# Finding the biaxial strain in the (001) plane that gives Co2NiRuSi8 (Cmmm) a chosen volume per atom

The aim is a volume per atom of 12.885 Å³ for Co2NiRuSi8 (Cmmm), within 0.020 Å³, and the setting to vary is the biaxial strain in the (001) plane. Each run is a PBEsol calculation in VASP. The runs I have available cover -2, -1, 0, +1 and +2 % and nothing in between.

I begin at +1 %, which gives 13.273 Å³.

The value so far is too high. Since stretching a crystal usually gives it more volume, I move to −1 %, which gives 13.028 Å³.

Drawing a straight line through the last two results, I expect the target near −2.2 %. I take the closest available setting, −2 %, and get 12.895 Å³.

This is close enough to the target of 12.885 Å³, and the search ends after three runs.